Worked example: choosing from crystals of space group I4/mcm by minimum direct gap

Worked exercise: from a list of 12 crystals of space group I4/mcm, identify one with a minimum direct gap of 2.043 eV, give or take 0.200 eV. The calculations use r2SCAN in VASP 6.6.1 and are done one by one.

For every candidate the mean atomic mass is known beforehand, as listed here.

| candidate | mean atomic mass (u) |
|---|---|
| AlTlCl4 | 62.19 |
| SrSe2 | 81.85 |
| KHF2 | 19.53 |
| SrTiO3 | 36.70 |
| CaPbO3 | 59.05 |
| SrZrO3 | 45.37 |
| SrTe2 | 114.27 |
| InSe | 96.90 |
| Na3SeO4F | 25.66 |
| SrPbO3 | 68.56 |
| LaAlO3 | 42.78 |
| LiInSe2 | 69.93 |

For crystals of space group I4/mcm, earlier results indicate that the minimum direct gap is mostly smaller where the mean atomic mass is higher. We let this steer the search.

We begin with SrZrO3, and its minimum direct gap is found to be 4.266 eV. Since the value is too high, we choose LiInSe2, with a higher mean atomic mass of 69.93 u, and obtain 1.910 eV. So this is the crystal we were seeking, and no further candidates need be examined.